### Finding the biaxial strain in the (010) plane at which Sc3Al4GaN8 (Cm) reaches a target strain normal to the plane

We now ask at which biaxial strain in the (010) plane the strain normal to the plane of Sc3Al4GaN8 (Cm) reaches -1.53 %, to within 0.20 %, and we answer this with calculations using r2SCAN in VASP. Here the choice is limited: a run can be performed at -2, -1, +1 and +2 %, and at no other setting.

The search opens with a run at -2 %, which gives 1.75 %. We know that a crystal that is stretched in a plane usually gets thinner across it. With the current value too high, this points us toward -1 %, and the run there gives 0.82 %.

The direction was right and the step too short, so we continue to +1 % and find -0.76 %. By a linear estimate from the last two runs, the target should lie at about +2.0 %. The run at +2 %, the nearest setting available, gives -1.42 %. This meets the target of -1.53 % within the tolerance, which brings the search to an end.